# Finding the share of Zn replaced by Cd that gives Zn3Sb2P4 (P-43m) a chosen density

Calculations with SevenNet-0 in SevenNet are used to answer one question: at which share of Zn replaced by Cd does Zn3Sb2P4 (P-43m) reach a density of 4.820 g/cm³, within 0.020 g/cm³? The available settings are limited to 0, 33.3, 66.7 and 100 %. Other settings cannot be computed.

The search begins at 66.7 %, and this run gives 4.706 g/cm³. The result is too low, but one point alone does not show the direction. A second run at 100 % gives 4.821 g/cm³. The result lies within the tolerance, so no further runs are needed. For exactly 4.820 g/cm³, interpolation between the runs suggests a setting of about 99.7 %.